# Films that contain silicon: search for a given minimum direct gap

To find which of 12 films that contain silicon reaches a minimum direct gap of 1.009 eV within 0.090 eV, we ran PBE calculations in GPAW 26.7.0, one candidate at a time.

Each candidate's mean nearest-neighbour distance had been calculated earlier. These values are given below.

| candidate | crystal structure | film | mean nearest-neighbour distance (Å) |
|---|---|---|---|
| SiO2(100) | C222_1 | 8.8 Å | 1.6133 |
| SiC(11-20) | P-6m2 | 9.3 Å | 1.7067 |
| Si6SnC(11-20) | R3m | 3.8 Å | 2.1349 |
| SiGeO4(010) | Cmmm | 9.3 Å | 1.8204 |
| ZnSiN2(010) | Pna2_1 | 12.6 Å | 1.8025 |
| SnSiO4(110) | I4_1/amd | 7.0 Å | 1.7475 |
| Si3Br(111) | – | 10 Å, H-capped, Br at the surface | 2.3081 |
| ZrSiC2(11-20) | P6_3mc | 8.3 Å | 1.9362 |
| Si3GeC2(110) | C222_1 | 13.7 Å | 2.0139 |
| Mg6SiGeSn(100) | Imm2 | 9.2 Å | 2.7416 |
| SiC2(11-20) | P3m1 | 5.9 Å | 1.6262 |
| HfSiTe4(110) | Cmc2_1 | 7.6 Å | 2.6809 |

We used a trend from earlier results for films that contain silicon: those with a larger mean nearest-neighbour distance mostly have a smaller minimum direct gap. For Si6SnC(11-20), the first candidate, the result was 0.551 eV. The result fell short of the target, so we went to ZrSiC2(11-20), whose mean nearest-neighbour distance of 1.9362 Å is smaller. It gave 1.019 eV. The result was within the tolerance, and the search ended with this crystal.